We look for the biaxial strain in the (0001) plane at which NbFe2 (P6_3/mmc) has a density of 8.81 g/cm³. A difference of 0.02 g/cm³ is allowed. The runs use PBE in VASP 6.6.1. We can only run the calculation at -1, 0, +1 and +2 %. No other settings are available.

At 0 %, the first run gives 8.72 g/cm³. From physics we know that stretching a crystal usually lowers its density. The current value is too low, so we move to −1 %. The result is 8.82 g/cm³. The result lies within the tolerance of the target value. We stop. If we interpolate between the runs, we get 8.81 g/cm³ exactly at about −0.90 %.